Locating the biaxial strain in the (001) plane at which TiSiO4 (Cmmm) attains a given maximum zone-centre phonon frequency without LO shift

The biaxial strain in the (001) plane at which the maximum zone-centre phonon frequency without LO shift of TiSiO4 (Cmmm) attains 814.53 cm⁻¹, within 6.00 cm⁻¹, was located by means of PET-MAD-S 1.6 calculations in UPET 0.3.1. Runs are available at -3, -1.5, 0, +1.5 and +3 % and at no other settings.

The first calculation, at 0 %, gave 867.04 cm⁻¹. The value is too high, and one point alone does not indicate the direction of the trend. A second run at +3 % gave 816.75 cm⁻¹. The result is within the tolerance, and no further runs were needed. In total the search took two runs.